# Going through films with (11-20) faces to match an electron affinity

Let's search 9 films with (11-20) faces for one whose electron affinity comes to 4.3 eV, within 0.1 eV, calculating one candidate at a time with PBEsol in Quantum ESPRESSO 7.5.

Here is the band gap for every candidate, taken from earlier calculations:

| candidate | crystal structure | film | band gap (eV) |
|---|---|---|---|
| SrCa4S5(11-20) | R-3m | 8.1 Å | 2.229 |
| AlIn2As3(11-20) | P3m1 | 8.4 Å | 1.099 |
| Sc2Al5Ga3N10(11-20) | – | 8 Å, Sc at the surface | 2.320 |
| GeSb2Se4(11-20) | R-3m | 3.9 Å | 1.170 |
| Al5SbAs4(11-20) | R3m | 8.2 Å | 0.857 |
| InAgO2(11-20) | R-3m | 4.9 Å | 0.658 |
| Ge2TeSe(11-20) | R3m | 10.1 Å | 0.533 |
| GaInAsP(11-20) | R3m | 6.1 Å | 0.333 |
| YScAl2N4(11-20) | R-3m | 7.8 Å | 0.755 |

Going by earlier results for films with (11-20) faces, those whose band gap is larger mostly have an electron affinity that is smaller. That steers the next pick. Starting with YScAl2N4(11-20), we get an electron affinity of 2.7 eV. This undershoots. The search turns to GaInAsP(11-20), whose band gap is smaller at 0.333 eV. The result is 4.8 eV. From a straight line through the last two results, we'd want a band gap around 0.433 eV. That points to Ge2TeSe(11-20) (0.533 eV), with a result of 4.3 eV. This is the crystal that meets 4.3 eV, and we stop.